Which of 8 crystals that contain caesium has an effective hole mass of 1.044 mₑ, within 0.070 mₑ? To find out, we calculate the effective hole mass of one candidate after another with PBE in PySCF 2.15.1. Structural relaxation had been done separately, with r2SCAN, prior to the calculations reported here.

For each candidate, the band gap is already known from previous calculations. The values are:

| candidate | structure | band gap (eV) |
|---|---|---|
| CsPbBr3 | cubic perovskite | 1.78 |
| CsGeBr3 | cubic perovskite | 0.65 |
| CsKSn4Cl10 | I422 | 2.94 |
| CsLi3S2 | P-3m1 | 2.67 |
| CsI | CsCl type | 3.76 |
| CsPbBr3 | Pnma | 2.92 |
| CsCaBr3 | cubic perovskite | 4.50 |
| CsSnBr3 | cubic perovskite | 0.60 |

For crystals that contain caesium, previous results indicate that the effective hole mass is mostly larger where the band gap is larger. This trend is used to choose candidates. We start with CsCaBr3, which gives 1.402 mₑ. This is too high, so a crystal with a smaller band gap is next: CsI, whose band gap is 3.76 eV. It gives 1.026 mₑ. It matches the target of 1.044 mₑ within the tolerance, and the search stops after two runs.